Goal: a distance to the site's neighbours of 2.4546 Å for MoSe2 (sheet), within 0.0006 Å, by choosing the share of Se replaced by P. Method: SevenNet-0, run in SevenNet. Only the settings 0, 4.17, 7.14 and 12.5 % are open to us.

The starting point is 12.5 %. There the value is 2.4462 Å.

The search starts at the edge of the range of settings. That first value is already too low. So every remaining candidate lies on one side. Next comes 4.17 %. The result is 2.4562 Å.

One result at 4.17 % and one at 12.5 % enclose the target. The next setting, 7.14 %, lies in between. It yields 2.4546 Å.

That result is close enough to the target of 2.4546 Å. The search stops here.